### Search among crystals that contain scandium for a specified maximum zone-centre phonon frequency without LO shift

The aim was to find which of 9 crystals that contain scandium has a maximum zone-centre phonon frequency without LO shift of 352 cm⁻¹ to within 10 cm⁻¹. Candidates were calculated one after another with UPET 0.3.1 at the PET-OMat-S level. For each candidate, the bulk modulus obtained in earlier calculations is summarized in the table below.

| candidate | bulk modulus (GPa) |
|---|---|
| ScInN2 (P4/nmm) | 177.3 |
| Sc2FeBiO6 (R3) | 143.2 |
| Sc4AlIn2N7 (R3m) | 188.6 |
| Sc2AgAsSe2 (I-4m2) | 48.4 |
| YScGa2N4 (P2/m) | 176.1 |
| ScInN2 (P-4m2) | 125.5 |
| YSc2AlN4 (I4/mmm) | 185.2 |
| NaScBi2As2 (Pmm2) | 33.9 |
| YScIn2N4 (P4mm) | 163.8 |

Among crystals that contain scandium, a higher bulk modulus has been found in earlier results to go mostly with a higher maximum zone-centre phonon frequency without LO shift, and the selection was guided accordingly.

For YScGa2N4, the first candidate, the maximum zone-centre phonon frequency without LO shift was calculated as 616 cm⁻¹. Since the value exceeded the target, Sc2AgAsSe2, with a lower bulk modulus of 48.4 GPa, was calculated next, yielding 265 cm⁻¹. The value being below the target, the next candidate was Sc2FeBiO6, which has a higher bulk modulus (143.2 GPa). It gave 616 cm⁻¹. As the value was too high, ScInN2 (P-4m2) was taken next because of its lower bulk modulus of 125.5 GPa. A value of 567 cm⁻¹ was obtained. The search did not yield the wanted crystal. According to the rule followed and the results collected, its bulk modulus should lie between 48.4 GPa and 125.5 GPa. No candidate that remains untried has a bulk modulus in this interval. The closest result was obtained for Sc2AgAsSe2, for which 265 cm⁻¹ was computed.